Finding the volume per atom that gives PbO (zinc blende) a chosen pressure

At which volume per atom does the pressure of PbO (zinc blende) come to 1.4 GPa? The tolerance is 0.5 GPa. To answer this, I ran r2SCAN calculations in the unnamed plane-wave code. We were limited to runs at 21.266, 21.923, 22.581 and 23.239 Å³.

A first run is made at 23.239 Å³. It gives −3.6 GPa.
So far the result is too low. Since a smaller volume means a higher pressure, the next setting should be 21.923 Å³. The run with 21.923 Å³ gives 0.0 GPa.
I drew a straight line through the last two results. It meets the target at about 21.41 Å³. The nearest setting is 21.266 Å³, which gives 2.3 GPa.
Between 21.266 Å³ and 21.923 Å³ there is no further setting. The target of 1.4 GPa lies between their two results. Still, both are outside the tolerance. Of the two, 21.266 Å³ comes closest with 2.3 GPa. A linear estimate gives about 21.52 Å³ for the target.